At which thickness of a film with (100) faces does the mean nearest-neighbour distance of RuAs2 (Pnnm) reach 2.3547 Å, within 0.0020 Å? PBEsol calculations in GPAW 26.7.0 are used to find out. Runs are available only at 5.4, 8.1, 10.9 and 13.6 Å.

A first calculation at 8.1 Å yields 2.3912 Å. Above target. A second point at 10.9 Å is needed to see the direction and gives 2.3943 Å. Reversing direction, the run at 5.4 Å gives 2.3553 Å. This is within the tolerance, and the search ends.